The goal is a band gap of 0.74 eV for TaVO5 (Pm), with a tolerance of 0.01 eV. We vary the pressure and calculate each case with LDA in VASP. Runs can only be made at 0, 3, 6 and 9 GPa.

We start at 3 GPa. The result is 0.76 eV. That is too high. One run does not show which way to go, so a second run follows at 6 GPa. It gives 0.87 eV. This moved the value away from the target, so we go the other way. At 0 GPa the result is 0.74 eV. That is close enough to 0.74 eV, and we can stop here.

The table below lists every run described above, in the order in which it was made.

```
pressure (GPa)  band gap (eV)
3                        0.76
6                        0.87
0                        0.74
```